To determine the biaxial strain in the (001) plane that gives Ba2TiSi2O8 (P4bm) a band gap of 3.734 eV (within 0.030 eV), I performed calculations with PBE in CP2K 2026.2. The crystal structures used here had previously been relaxed with r2SCAN. Calculations are available only at the following settings: 0, +1.5, +3 and +4.5 %.

A first calculation at 0 % yields 3.901 eV.

I began at one end of the range of settings, and the result there was too high. All remaining candidates lie on the opposite side, so the second run uses +3 %. It gives 3.510 eV.

The straight line through the previous two results meets the target near +1.3 %. I chose +1.5 % as the closest setting and obtained 3.752 eV.

The result falls within the tolerance, and three runs were enough to reach it.